At what pressure does GaInSb2 (P3m1) have a minimum optical phonon frequency of 18.7 cm⁻¹, within 0.7 cm⁻¹? This is determined by calculation, using PET-OMAD-S in UPET. Calculations can only be run at the following settings: 0, 1.5, 3, 4.5 and 6 GPa.

Starting at 4.5 GPa, the value obtained is 21.3 cm⁻¹.

Too high, and the direction is not yet known, so a second point was taken at 3 GPa, giving 28.7 cm⁻¹.

Wrong direction: the next run was therefore at 6 GPa, on the opposite side, and gives 19.0 cm⁻¹.

This is within tolerance of the target, so the search ends after three runs.

For reference, all runs are tabulated below in chronological order.

<table>
<tr><th>pressure (GPa)</th><th>min. optical phonon at Γ (cm⁻¹)</th></tr>
<tr><td>4.5</td><td>21.3</td></tr>
<tr><td>3</td><td>28.7</td></tr>
<tr><td>6</td><td>19.0</td></tr>
</table>